# Dependence of the band gap of Ga2In2Se3S (single layer) on the biaxial strain in its plane and search for a target value

The aim is to identify the biaxial strain in its plane for which the band gap of Ga2In2Se3S (single layer) equals 2.02 eV to within 0.02 eV. This is addressed by calculations with GPAW at the RPBE level. The crystal structures were relaxed beforehand with PBEsol. The set of settings for which runs are possible is limited to -1.5, -0.75, 0, +0.75 and +1.5 %.

A first run at 0 % gives 1.89 eV. As the value is too low and one run gives no indication of the direction to take, the calculation is repeated at −1.5 %, yielding 2.10 eV. The straight line through the two latest values crosses the target at roughly −0.93 %. Accordingly, −0.75 % is chosen as the nearest available setting, and 2.02 eV is obtained. The result therefore agrees with the target of 2.02 eV within the tolerance, so no further runs were made. In total, three runs were required.